### Maximum atomic spin moment of MnCoNi2 (Pmm2) as a function of biaxial strain in the (001) plane

For MnCoNi2 (Pmm2), which biaxial strain in the (001) plane gives a maximum atomic spin moment of 2.673 μB? Within 0.007 μB is close enough. Calculations with PBEsol in Quantum ESPRESSO will tell. Runs are only possible at -4.5, -3, -1.5 and 0 %.

Run one, at 0 %, returns 2.811 μB. Starting at an extreme setting gave a value that was too high. Only one direction is now open. The next run uses −3 % and returns 2.721 μB. From the last two runs, a linear estimate gives roughly −4.6 %. The closest setting we can use is −4.5 %. There the value is 2.677 μB. This meets the target of 2.673 μB. We stop here.

All of these runs are collected in the following table. They appear in the order they were carried out.

| strain (%) | max. spin moment of an atom (μB) |
|---|---|
| 0 | 2.811 |
| −3 | 2.721 |
| −4.5 | 2.677 |